## Target electron affinity for ZnGa2S4 (I-42m): search over the thickness of a film with (101) faces

Calculations with PBEsol in the unnamed plane-wave code are used to find at which thickness of a film with (101) faces the electron affinity of ZnGa2S4 (I-42m) comes to 4.41 eV, within 0.01 eV. Runs are possible only at 4.6, 9.3, 13.9 and 18.6 Å.

First run: 13.9 Å, giving 4.34 eV. The value is too low, and the direction is not yet known. A run at 9.3 Å gives 4.22 eV. The direction was wrong. At 18.6 Å, on the other side, the result is 4.41 eV. This is within the tolerance, so the search ends.